Our goal: tune the share of Si replaced by Ge until the volume per atom of Mg2Si (antifluorite) comes to 21.250 Å³, to within 0.020 Å³. Each run is a PET-OMAD-S calculation done in UPET 0.3.1. The settings we can run are 0, 25, 50, 75 and 100 %, and those are the only ones available to us.

At 100 %, our first calculation comes out at 21.428 Å³. Since the first run sat at one end of the range and its value was already too high, there is only one direction left to go. So we move to 75 %, which gives 21.337 Å³.

From the last two runs, a linear estimate says about 51 %. We go to 50 %, as close as we can get, and the result is 21.243 Å³. Close enough, so no further runs are needed.